### Tuning of AlN (wurtzite) toward a target minimum direct gap by means of the pressure

The aim is to identify the pressure for which the minimum direct gap of AlN (wurtzite) equals 4.14 eV to within 0.02 eV. This is addressed by calculations with VASP at the PBE level. Runs can be carried out at 0, 2, 4 and 8 GPa and at no other settings.

The search is started at 4 GPa, which yields 4.23 eV. A second run is required because the first value lies above the target and a single point does not indicate the direction. At 8 GPa, 4.38 eV is obtained.

A straight line through the last two results reaches the target at about 1.6 GPa. The nearest available setting, 2 GPa, gives 4.15 eV. This is within the tolerance of the target, 4.14 eV, and the search was ended after three runs.

The runs are summarized below in chronological order.

```
pressure (GPa),minimum direct gap (eV)
4,4.23
8,4.38
2,4.15
```